## Searching crystals of space group R3m that contain oxygen for a target mean nearest-neighbour distance

The target is a mean nearest-neighbour distance of 1.9810 Å, within 0.0080 Å. There are 11 crystals of space group R3m that contain oxygen to choose from. Candidates are calculated one by one, using PBEsol in VASP 6.6.1. Each candidate comes with a known mean atomic mass. The values are listed here.

```
candidate    mean atomic mass (u)
MgTiO3                      24.03
MgSO                        24.12
MgScZnAl3O8                 24.54
Mg4Se3O                     43.77
ZrSnO3                      51.59
Na2ZrAlBO6                  24.64
Zn2Ga2CdO6                  43.51
Li2V3MnO8                   24.97
ScGaCuO4                    34.60
AlCdAuO4                    57.19
MgScGaO4                    29.00
```

The choice is guided by earlier results. In crystals of space group R3m that contain oxygen, the mean atomic mass and the mean nearest-neighbour distance mostly rise together. A higher mean atomic mass points to a larger mean nearest-neighbour distance. The first calculation is for MgScZnAl3O8. It gives a mean nearest-neighbour distance of 1.9400 Å. The result is below the target. A crystal with a higher mean atomic mass is needed. MgScGaO4 has a mean atomic mass of 29.00 u, and it gives 1.9710 Å. This lies below the target. A higher mean atomic mass should help. ScGaCuO4 is taken next, with a mean atomic mass of 34.60 u. The result is 1.9595 Å. ScGaCuO4 shows the limits of the guide. Its result is further from the target. The mean atomic mass does not explain everything. The search goes on. To raise the result, the search moves to a higher mean atomic mass, selecting Zn2Ga2CdO6 (43.51 u). The value obtained is 1.9826 Å. The search ends here. This crystal is the one sought.